Screening films that contain tin for a target surface energy

The aim was to identify, among 13 films that contain tin, a crystal whose surface energy is 0.606 J/m² to within 0.040 J/m², with each candidate calculated in turn by PBE in the unnamed code. Table entries below give the mean nearest-neighbour distance of each candidate as known from earlier calculations.

```
candidate,crystal structure,film,mean nearest-neighbour distance (Å)
ZnSnN2(100),Pca2_1,5.9 Å,1.97
ZrPtSn(110),half-Heusler,9.1 Å,2.70
Ni3CuSn2(11-20),P-6m2,6.5 Å,2.56
CuAuSn4Bi4(100),C2,6.6 Å,2.72
CuPd3Sn4(10-10),P-3m1,10.7 Å,2.71
Cu3AuSn4(010),C2/m,4.3 Å,2.59
NaSnP(11-20),P6_3mc,9.8 Å,2.68
AuPtSn2(11-20),P-3m1,6.4 Å,2.73
Na2CoSnO4(010),C2/m,7.9 Å,2.07
SnO2(100),rutile,14.5 Å,2.07
Si6Ge2SnC3(010),Cm,10.8 Å,2.03
Cs2SnI6(111),Fm-3m,20.9 Å,3.19
MgSnO3(11-20),R-3,8.0 Å,2.02
```

Among films that contain tin, a larger mean nearest-neighbour distance has mostly gone with a lower surface energy in earlier results, and the choice of candidates is guided by this. Calculated first, CuAuSn4Bi4(100) has a surface energy of 0.306 J/m². As the result is too low, Ni3CuSn2(11-20) was taken next because of its smaller mean nearest-neighbour distance, 2.56 Å, and it gives 0.892 J/m². A linear estimate from the last two results places the target near a mean nearest-neighbour distance of 2.64 Å. The closest remaining candidate is NaSnP(11-20), with 2.68 Å. It gives 0.598 J/m². The search therefore ends with this crystal, which is the one that was sought.